The biaxial strain in the (0001) plane at which the mean nearest-neighbour distance of HfMoN2 (P-6m2) reaches 2.05 Å, within 0.01 Å, was determined by calculations with PBEsol in CP2K 2026.2. The settings at which runs are possible are limited to -4.5, -3, -1.5 and 0 %.

A value of 2.08 Å was obtained from the first run, at 0 %. Because the result so far was too high and stretching a crystal usually moves its atoms apart, -3 % was chosen next. It gave 2.02 Å. From a straight line through the last two runs, the target is expected at about -1.5 %. The closest available setting is -1.5 %, and it gave 2.05 Å. With this result the target of 2.05 Å is reached within the tolerance, and the search was ended after three runs.